Crystals that contain zirconium screened by density

This search looked among 14 crystals that contain zirconium for one with a density of 8.3 g/cm³, within 0.2 g/cm³. Candidates were calculated one after another using PBEsol in GPAW 26.7.0. The following table lists the mean atomic mass of each candidate, which was known before any calculation.

| candidate | structure | mean atomic mass (u) |
|---|---|---|
| Zr2SiGeTe8 | Pmmm | 108.7 |
| Zr2NiPtSn2 | R3m | 112.3 |
| Zr3Co3SiGe2 | P-6 | 69.3 |
| ZrTeO4 | Cmmm | 47.1 |
| ZrZn2Ga | P4/mmm | 72.9 |
| KScZr2O6 | Pmm2 | 36.2 |
| Zr2SiGeO8 | Pm | 34.3 |
| ZrHf2GeO8 | Pmm2 | 54.1 |
| ZrNb2CN2 | I4/mmm | 52.8 |
| ZrVCl6 | Fm-3m | 44.4 |
| Zr3HfSi4 | Pm | 70.6 |
| BaSrZr2O6 | Pmm2 | 50.3 |
| ZrHf2SiO8 | Pmm2 | 50.4 |
| ZrTaN2 | P-3m1 | 75.0 |

In earlier results for crystals that contain zirconium, those with a higher mean atomic mass mostly also had a higher density, and this trend guided the search.

ZrNb2CN2 was taken as the first candidate. Its density was 7.9 g/cm³. Being too low, this pointed to a crystal with a higher mean atomic mass. The choice was ZrHf2GeO8, with 54.1 u, and it gave 8.3 g/cm³. The search ended here, since this crystal was the one being looked for.